The question addressed here is which shear strain between [110] and [001] gives ZnS (zinc blende) a minimum direct gap of 3.054 eV, to within 0.010 eV. Runs are carried out with HSE06 in the unnamed plane-wave code. The available runs are restricted to 0, +2.25, +4.5 and +6.75 %.

A first calculation at 0 % returns 3.297 eV. Next is +2.25 %, which gives 3.228 eV. It was chosen because the first run, at an extreme of the range, gave a value above the target, so only one side of the range was left to search. On a linear estimate from the two most recent runs, the target lies near +7.9 %. A run at +6.75 %, the nearest available setting, gives 3.052 eV. With this the target of 3.054 eV is met to within tolerance, and no further runs are needed.